**Screening of crystals that contain tellurium for a target density**

Calculations with PBEsol in GPAW are performed on one candidate at a time to find which of 11 crystals that contain tellurium has a density of 5.1 g/cm³, within 0.1 g/cm³.

Each candidate's mean atomic mass, already known, is given in the table below.

| candidate | structure | mean atomic mass (u) |
|---|---|---|
| TaPbTe3 | P6_3/mmc | 154.2 |
| GeSnTe2 | P4/mmm | 111.6 |
| MgZnCd2Te4 | I-4 | 103.1 |
| Na5AgTe3 | P-62m | 67.3 |
| Cd4TeSeS2 | Pmmm | 90.0 |
| MgCd3Te2SeS | Pmm2 | 91.0 |
| InTlTe5 | I-4 | 136.7 |
| Ca2TeSe | P4mm | 71.7 |
| MgCd2Te2Se | P3m1 | 97.2 |
| Zn3Cd3Te5Se | P3m1 | 104.2 |
| Cu3TeSe | Pmm2 | 79.4 |

In earlier results for crystals that contain tellurium, crystals with a higher mean atomic mass were mostly found to have a higher density, and this was taken into account in choosing the next candidate.

The first crystal examined is Na5AgTe3, and its density is 3.5 g/cm³. The result lies below the target. Accordingly, MgCd2Te2Se, whose mean atomic mass of 97.2 u is higher, is calculated next and gives 5.1 g/cm³. This crystal is therefore the one that was sought, and the search was concluded after two runs.